Control of the strain normal to the plane of FeCo6Pt (P4/mmm) by biaxial strain in the (110) plane

At which biaxial strain in the (110) plane does the strain normal to the plane of FeCo6Pt (P4/mmm) reach -0.80 %, within 0.06 %? We answer this with PET-OMat-S calculations in UPET. The accessible settings are restricted to -1.5, -0.75, +0.75 and +1.5 %.

A first calculation at +0.75 % yields -0.41 %.

The result so far is too high. Given that a crystal that is stretched in a plane usually gets thinner across it, +1.5 % is run next and yields -0.83 %.

This satisfies the tolerance, and the search is complete after two runs.